# The transverse speed of sound across crystals that contain zinc: a search for one value

The task: find, among 12 crystals that contain zinc, a crystal whose transverse speed of sound is 2.2 km/s, within 0.1 km/s. Each candidate gets its own HSE06 calculation in the unnamed plane-wave code.

We already know the mean nearest-neighbour distance of each candidate from previous calculations. The values are as follows.

| candidate | structure | mean nearest-neighbour distance (Å) |
|---|---|---|
| ZnSiSbAs | I2_12_12_1 | 2.47 |
| MnZnF6 | Fm-3m | 1.83 |
| Zn2Sn | antifluorite | 2.78 |
| Zn3Be3TeSe5 | Cm | 2.32 |
| Zn2SiSnO6 | R3 | 1.86 |
| ZnAl2Te4 | P-42m | 2.64 |
| ZrZnN2 | P3m1 | 2.04 |
| Y3Zn2Cu | P4/mmm | 3.06 |
| Zn2AlAgTe4 | I-42m | 2.66 |
| Zn3SiGe2P6 | C2 | 2.32 |
| ZnCdSn2O6 | R3 | 2.06 |
| Zn3Si2GeP6 | C2 | 2.30 |

For crystals that contain zinc, earlier results link a larger mean nearest-neighbour distance to a lower transverse speed of sound in most cases. We let this steer the search.

We begin the search with ZnSiSbAs and obtain 2.8 km/s. Since the value lies above the target, we move to a larger mean nearest-neighbour distance and take Zn2AlAgTe4, at 2.66 Å. It yields 2.0 km/s. Joining the last two results with a straight line, we expect the target near a mean nearest-neighbour distance of 2.61 Å. The nearest candidate left is ZnAl2Te4, with 2.64 Å. It yields 2.1 km/s. So this is the crystal we want. The search takes three runs in total.